Goal: find the strain along [100] under uniaxial stress at which the mean nearest-neighbour distance of Ta8CN7 (Pm) reaches 2.0212 Å, within 0.0009 Å. Calculations with PET-MAD-S 1.6 in UPET are used to answer this. Runs can be done at -3, -1.5, 0, +1.5 and +3 % only.

The search starts at 0 %, which gives 2.0087 Å. Result too low at this point. It is known that stretching a crystal usually moves its atoms apart. Following that, +3 % was tried and gave 2.0215 Å. Close enough to 2.0212 Å. Done after two runs. Exactly 2.0212 Å would correspond to about +2.93 %, interpolated between runs.